# Adjusting the pressure to set the volume per atom of MgZrTiO5 (Cmc2_1)

For MgZrTiO5 (Cmc2_1), we search for the pressure that brings the volume per atom to 12.16 Å³ within 0.03 Å³. Each run is a PET-OMat-S+D3(BJ) calculation in UPET 0.3.1. Only the settings 0, 2, 4 and 8 GPa can be computed, and the search is restricted to these values.

At 0 GPa, the first calculation gives 12.48 Å³. The result so far is too high, and pressure lowers the volume per atom. On that basis the search continues with 4 GPa, which returns 12.17 Å³. This meets the target of 12.16 Å³ within the tolerance, so no further runs are needed.